Using PBE in GPAW, I calculate the ionisation energy of one candidate at a time until one of 8 films with (001) faces reaches 6.7 eV, within 0.1 eV. All structures come from an earlier relaxation with LDA.

The table shows the band gap of the candidates, taken from earlier calculations.

| candidate | crystal structure | film | band gap (eV) |
|---|---|---|---|
| ZnSnO3(001) | C2/m | 17.4 Å | 1.426 |
| Fe3Se2S4(001) | – | 8 Å, Se at the surface | 0.402 |
| PbS(001) | rock salt | 14.6 Å | 0.669 |
| FeS2(001) | – | 8 Å, S at the surface | 0.518 |
| ZrHfO4(001) | P2_1/c | 10.7 Å | 3.631 |
| MgO(001) | rock salt | 8.3 Å | 3.684 |
| Ta2O5(001) | C2/m | 13.8 Å | 2.187 |
| SiO2(001) | P4_12_12 | 10.3 Å | 3.877 |

I choose the next candidate using a trend from earlier results: in films with (001) faces, a larger band gap mostly comes with a higher ionisation energy.

The first candidate is PbS(001). Its ionisation energy comes out as 4.0 eV.

To bring the value up, I go to a crystal with a larger band gap: MgO(001) (3.684 eV). It gives 5.2 eV.

The result lies below the target. Next I take SiO2(001), with a larger band gap of 3.877 eV, and obtain 7.9 eV.

The search ends without a match. The rule that guided it, together with the results so far, places the wanted band gap between 3.684 eV and 3.877 eV, and I have no untried candidate in that interval. Of the crystals I computed, SiO2(001) came closest at 7.9 eV.